### Screening crystals of space group Pmm2 by mean nearest-neighbour distance

The task is to find, among 9 crystals of space group Pmm2, a crystal whose mean nearest-neighbour distance is 1.5776 Å to within 0.0500 Å. I run rVV10 calculations in the unnamed code for one candidate after another.

The table below gives the mean atomic mass of each candidate, which is known in advance.

```
candidate  mean atomic mass (u)
NbMo3Se8                  84.38
TaSn2BiO6                 72.33
GaB3P2N2                  24.01
AlGaB2N4                  21.79
ReMo3Te8                 124.57
TiWMo2Te8                120.37
Ca2TaBiO6                 56.61
TiSnPb2S6                 77.33
TaVCN                     64.48
```

Earlier results on crystals of space group Pmm2 link a higher mean atomic mass to a larger mean nearest-neighbour distance in most cases, and I rely on that when picking candidates. For TiSnPb2S6, the first crystal I calculate, the result is 2.4824 Å. Since the value is too high, I choose a crystal with a lower mean atomic mass, namely AlGaB2N4 at 21.79 u. Its result is 1.5466 Å. With this crystal I have found the one with 1.5776 Å, after two runs in all.